### Selecting among films with (010) faces a crystal with a prescribed surface energy

From 13 films with (010) faces, a crystal is to be identified whose surface energy is 0.86 J/m², within 0.02 J/m². The surface energy is obtained one candidate at a time from MACE-MPA-0+D3(BJ) calculations in MACE.

Earlier calculations provide the mean nearest-neighbour distance for every candidate, as shown below.

```
candidate         crystal structure    film  mean nearest-neighbour distance (Å)
Al4SbAs3(010)                    Cm   8.2 Å                                2.459
Ga3SbP2(010)                   Imm2  18.2 Å                                2.394
KLaC2O6(010)                     Cm  10.4 Å                                1.545
Al2GaIn2As5(010)                 Cm   8.3 Å                                2.484
Ag2O3(010)                     Fdd2   9.6 Å                                2.017
MgZnO2(010)                      Cm   5.0 Å                                1.922
Ta2O5(010)                     Cmmm  13.1 Å                                1.939
AlInCu2O4(010)                 C2/m   6.1 Å                                1.875
Na2PbO2(010)             P2_12_12_1  13.5 Å                                2.234
ZnCdO2(010)                  Pmc2_1  18.0 Å                                2.031
Al3As2P(010)                   Imm2  11.9 Å                                2.376
InSe(010)                      Pnnm  22.1 Å                                2.688
CaCl2(010)                     Pnnm   9.6 Å                                2.683
```

The choice is guided by earlier results for films with (010) faces: where the mean nearest-neighbour distance is larger, the surface energy mostly takes a smaller value.

The first candidate is Ta2O5(010), whose surface energy comes out as 0.92 J/m².

Since the value is too high, a candidate with a larger mean nearest-neighbour distance is chosen, namely Ag2O3(010) (2.017 Å). The calculation gives 1.08 J/m².

The value for Ag2O3(010) departs from the target, contrary to expectation from the mean nearest-neighbour distance. Other factors evidently play a part. The search proceeds. As the value exceeds the target, the next candidate should have a larger mean nearest-neighbour distance. This is Na2PbO2(010), at 2.234 Å, which gives 0.85 J/m².

The search is thus complete: this crystal meets the requirement within the tolerance.